### Finding the strain along [0001] under uniaxial stress that gives Si3Ge5 (R3m) a set mean nearest-neighbour distance

This section looks at the mean nearest-neighbour distance of Si3Ge5 (R3m). We look for the strain along [0001] under uniaxial stress where it equals 2.431 Å, within 0.001 Å. All runs use SevenNet-0 in SevenNet. The runs are limited to 0, +0.75, +1.5 and +2.25 %.

We start at 0 %. The result is 2.422 Å. The result was too low, so the setting had to change. From physics, stretching a crystal usually moves its atoms apart. This points to +0.75 %, which gave 2.427 Å. A straight line through the last two runs reaches the target at about +1.35 %. The nearest setting we can use is +1.5 %. It gives 2.431 Å. So the target of 2.431 Å is met within the tolerance. It took three runs.